The target was a lattice parameter a of 3.5354 Å for HfSnO4 (P-4m2), within 0.0020 Å, reached by varying the pressure. The calculations used r2SCAN in GPAW. Runs were possible only at 0, 3, 6, 9 and 12 GPa.

At 0 GPa, the first run gave 3.5610 Å. It is known that pressure usually shortens the lattice parameters. Because the current value was too high, 3 GPa was chosen next. It gave 3.5476 Å. A straight line through the two latest runs gave about 5.7 GPa for the target, so the next run was at 6 GPa, the closest available. It gave 3.5349 Å. This met the target: at 6 GPa the result was 3.5349 Å, after three runs.